**On the biaxial strain in the (0001) plane required for a given density of Na2CO3 (P6_3/mmc)**

This section seeks the biaxial strain in the (0001) plane that brings the density of Na2CO3 (P6_3/mmc) to 2.216 g/cm³ within 0.007 g/cm³, using a series of PBE calculations in GPAW. The set of settings at which calculations were possible is limited to 0, +1.5, +3 and +4.5 %.

At +1.5 %, the initial run yields 2.271 g/cm³.

The search has so far produced a value that is too high. As stretching a crystal usually lowers its density, the next run is made at +4.5 %, which returns 2.203 g/cm³.

Since the results at +1.5 % and +4.5 % bracket the target, a run is made at +3 %, which lies between them. The value obtained is 2.238 g/cm³.

The search ends without a suitable setting. Although 2.216 g/cm³ lies between the results for +3 % and +4.5 %, which are adjacent among the available settings, both fall outside the tolerance. Of these, +4.5 % comes closest, giving 2.203 g/cm³, and a straight line between the two results would reach the target near +3.9 %.